This search aims to find which of 12 crystals of space group Cm that contain nitrogen reaches a formation energy of -0.227 eV/atom, to within 0.050 eV/atom. The calculations use PBE in VASP, one crystal after another. For every candidate, the volume per atom is known from previous calculations, as the following table shows.

| candidate | volume per atom (Å³) |
|---|---|
| TaNb5CN2 | 13.7 |
| YSc2AlN4 | 11.7 |
| NaAgN2O4 | 15.2 |
| AlWMo2N4 | 12.5 |
| TiTa2CN2 | 11.5 |
| AlGa2BN4 | 9.9 |
| AlGa6As5N2 | 19.6 |
| Al3InAs3N | 21.6 |
| Y2Sc3GaN6 | 12.4 |
| Y2GaInN4 | 13.5 |
| Ga2In3As3N2 | 21.1 |
| AlGa4InN6 | 12.2 |

For crystals of space group Cm that contain nitrogen, previous calculations show that those with a larger volume per atom usually also have a higher formation energy, and the search makes use of this trend.

The calculation begins with YSc2AlN4 and returns -1.554 eV/atom. Since the value is below the target, the search moves to a crystal with a larger volume per atom, namely Al3InAs3N (21.6 Å³), which gives -0.273 eV/atom. With that, the target of -0.227 eV/atom is met within the tolerance, and the search has found its crystal after two runs.